**Searching films that contain indium for a target surface energy**

The surface energy of 15 films that contain indium is not yet known. One with 0.756 J/m², within 0.060 J/m², is wanted. They are calculated one at a time with MACE-MPA-0 in MACE.

The mean nearest-neighbour distance of each candidate is known from earlier calculations. The table lists it.

| candidate | crystal structure | film | mean nearest-neighbour distance (Å) |
|---|---|---|---|
| In3SbAsP(010) | Cm | 6.6 Å | 2.6081 |
| Al3In2Sb5(11-20) | R3m | 6.8 Å | 2.6995 |
| AlIn2Sb2As(11-20) | P3m1 | 4.4 Å | 2.6294 |
| In2CuAgS4(100) | I-4 | 8.4 Å | 2.3538 |
| InCu3O2(0001) | R-3m | 13.0 Å | 1.9428 |
| GaInN2(11-20) | P3m1 | 5.0 Å | 1.9563 |
| In2Ge2O7(110) | C2/m | 5.3 Å | 1.8472 |
| ScInO3(11-20) | R3c | 5.4 Å | 2.0501 |
| GaIn4Sb5(100) | I-4m2 | 9.3 Å | 2.7950 |
| InAlN2(110) | I-42d | 4.9 Å | 1.8980 |
| Sc3InN4(010) | C2/m | 8.0 Å | 2.1530 |
| In2CS(11-20) | R3m | 5.8 Å | 2.2508 |
| GaInSbAs(11-20) | P3m1 | 8.7 Å | 2.5602 |
| InCuO2(11-20) | P3m1 | 5.2 Å | 2.0188 |
| Al2InSb2As(100) | I-4m2 | 6.4 Å | 2.5984 |

In films that contain indium, mean nearest-neighbour distance and surface energy mostly move in opposite directions, according to earlier results. So a larger mean nearest-neighbour distance points to a lower surface energy. This guides the choice.

GaIn4Sb5(100) goes first and gives 0.392 J/m².

That is too low. The next candidate has a smaller mean nearest-neighbour distance. It is In3SbAsP(010), at 2.6081 Å, and it gives 0.449 J/m².

The result is below the target, so a crystal with a smaller mean nearest-neighbour distance comes next. This is In2CuAgS4(100), with 2.3538 Å. Its result is 0.744 J/m².

This crystal is the one sought. No further candidates need checking.